We search for the strain along [001] under uniaxial stress that brings the minimum direct gap of Al2GaP3 (I-4m2) to 1.74 eV ± 0.01 eV. All runs use LDA in CP2K. Only the settings -0.8, 0, +0.8 and +1.6 % can be used.

We start at 0 %. The result is 1.71 eV. The value is below the target. To find the direction, we run at +1.6 % and get 1.77 eV. Drawing a straight line through the last two results gives about +0.80 %. At +0.8 %, the nearest setting, the result is 1.74 eV. The target is met within the tolerance, and the search is complete.